This section traces a search for the strain along [010] under uniaxial stress at which the uniaxial stress of NaLaZn2Ag2 (Cm) equals -0.948 GPa, within 0.100 GPa, based on PBEsol calculations performed in VASP 6.6.1. It should be kept in mind that the calculations were restricted to -1.6, -0.8, +0.8 and +1.6 %.

At +0.8 %, the initial run returns 0.539 GPa. The current value is too high, and the physics offers a clear guide here: more stretching needs more tensile stress. Following this, the search turns to -1.6 %, where the value is -0.941 GPa. This meets the target: at -1.6 %, the value is -0.941 GPa, close enough to -0.948 GPa. The search took two runs.